Task: find which of 9 crystals of space group Cm has an effective hole mass of 0.286 mₑ within 0.030 mₑ, calculating the effective hole mass with r2SCAN+rVV10 in the unnamed plane-wave code for one candidate at a time. All structures had been relaxed with PBEsol first.

From earlier calculations, the candidates have the following minimum direct gaps.

| candidate | minimum direct gap (eV) |
|---|---|
| CdPbTe2 | 1.41 |
| TaVAl2O8 | 2.55 |
| ZnHgPb2S4 | 1.17 |
| Si3Ge6Sn | 0.70 |
| Sc3Ga2InN6 | 1.86 |
| CdPbS2 | 1.63 |
| Mg2ZnHgS4 | 1.80 |
| Sc2Pb2Te5 | 1.19 |
| CdPbSe2 | 1.52 |

For crystals of space group Cm, earlier results link a larger minimum direct gap mostly to a larger effective hole mass. The next candidate is picked accordingly.

Start with CdPbSe2: 0.734 mₑ.

Too high. Next is Sc2Pb2Te5, whose minimum direct gap is smaller (1.19 eV). Result: 0.272 mₑ.

This matches 0.286 mₑ within the tolerance, so this crystal is the one looked for.